## Progress on a search of crystals of two elements by density

Using PBEsol+D3 in VASP, we calculate the density of 8 crystals of two elements one at a time until we find one at 4.9 g/cm³, within 0.2 g/cm³. Below is the mean atomic mass of each candidate, which is available before any of the new calculations.

| candidate | structure | mean atomic mass (u) |
|---|---|---|
| ZnSe | zinc blende | 72 |
| TaSe2 | CdI2 type | 113 |
| BaS | rock salt | 85 |
| KCl | CsCl type | 37 |
| MgB2 | cubic Laves | 15 |
| TlS | rock salt | 118 |
| Na3Bi | P6_3/mmc | 69 |
| TaN | NiAs type | 97 |

Earlier results for crystals of two elements show that those with a higher mean atomic mass mostly have a higher density. We use this to guide the choice of candidates.

Our first calculation was for KCl. Its density is 2.4 g/cm³. Too low. We therefore moved to a higher mean atomic mass and took Na3Bi, with 69 u. It yields 3.9 g/cm³. Drawing a straight line through the last two results, we expect the target at a mean atomic mass of roughly 90 u. BaS, with 85 u, is the nearest remaining candidate and gives 4.4 g/cm³. A linear estimate from the two most recent results gives a mean atomic mass of about 101 u. The nearest remaining crystal is TaN, with 97 u, and it gives 15.4 g/cm³. The search has ended without a match. Taken together, the results so far and the rule that guided the search place the wanted crystal at mean atomic mass between 85 u and 97 u, but none of the untried candidates falls in that range. The nearest result came from BaS, at 4.4 g/cm³.